**Locating a crystal of a given density among crystals of space group P4/mmm that contain ruthenium**

The target is a density of 9.223 g/cm³, within 0.200 g/cm³, among 14 crystals of space group P4/mmm that contain ruthenium. We evaluate the candidates singly with PET-MAD-S 1.6 in UPET.

We start from the mean atomic mass, which the table gives for each candidate.

| candidate | mean atomic mass (u) |
|---|---|
| La2AlRuO6 | 50.2 |
| TiRu5W4 | 128.9 |
| TaVRu2 | 108.5 |
| RhRu | 102.0 |
| TiRu2W | 108.5 |
| TiNbRu2 | 85.7 |
| Ti2RuMo | 73.2 |
| Nb2RuMo | 95.7 |
| LaCd2Ru2B | 96.1 |
| TiAlRu2 | 69.2 |
| TiCuRu2 | 78.4 |
| Ti3Ru2W | 88.3 |
| NbAlRu2 | 80.5 |
| TaNbRu2 | 119.0 |

Among crystals of space group P4/mmm that contain ruthenium, a higher mean atomic mass mostly goes with a higher density, according to earlier results. The search uses this to pick the next candidate.

For Ti2RuMo, the first candidate, we obtain a density of 7.990 g/cm³. The result falls short of the target. We therefore pick TiNbRu2, whose mean atomic mass is higher at 85.7 u, and obtain 9.266 g/cm³. This crystal is the one the search looks for, so it ends here.